The target for BaSe (rock salt) is a band gap of 2.20 eV, within 0.01 eV. The setting to find is the thickness of a film with (001) faces, and PBEsol calculations in SIESTA 5.4.2 are used for it. The choice is limited to 6.6, 9.8, 13.1 and 16.4 Å. Settings in between can't be run.

We start at 6.6 Å and get 2.38 eV.

We started at the end of the range, and the result came out too high. That leaves settings on one side only. Next is 9.8 Å, which gives 2.20 eV.

That matches 2.20 eV within the tolerance, so no more runs are needed.